The aim here is to find at which share of Sn replaced by Ge the mean nearest-neighbour distance of ScAuSn (half-Heusler) comes to 2.6798 Å, within 0.0040 Å. I answer this with SCAN calculations in VASP 6.6.1. Calculations can be carried out only at the following settings: 0, 25, 50, 75 and 100 %.

My first run used 0 % and gave a value of 2.7767 Å.

Starting from an extreme setting gave a value that was too high. With every remaining setting on one side, 50 % was tried next, and the result was 2.7202 Å.

A linear estimate from the last two runs places the target near 86 %. I therefore ran at 75 %, the closest setting available, and obtained 2.6922 Å.

The last step moved in the right direction but not far enough, so I went on to 100 %, which gave 2.6819 Å.

This is close enough to 2.6798 Å to fall within the tolerance, so no further runs were needed.